Search over share of Se replaced by Te for a set volume per atom of SnSe2 (CdI2 type)

SnSe2 (CdI2 type): which share of Se replaced by Te gives a volume per atom of 32.81 Å³, to within 0.30 Å³? Calculations with rVV10 in the unnamed code should answer this. The available settings are 0, 16.7, 50, 83.3 and 100 %. No runs are possible between or beyond them.

Began at 50 % and got 29.55 Å³. The value is too low, but a single run gives no direction. Tried 0 % next and got 26.99 Å³. Since the last step went away from the target, the next run is at 83.3 %, on the other side. It gives 31.74 Å³. Not there yet, though the trend is right. The run at 100 % gives 32.83 Å³. Inside the tolerance, so search finished. Total: four runs. For exactly 32.81 Å³, interpolation between the runs gives a setting of about 99.7 %.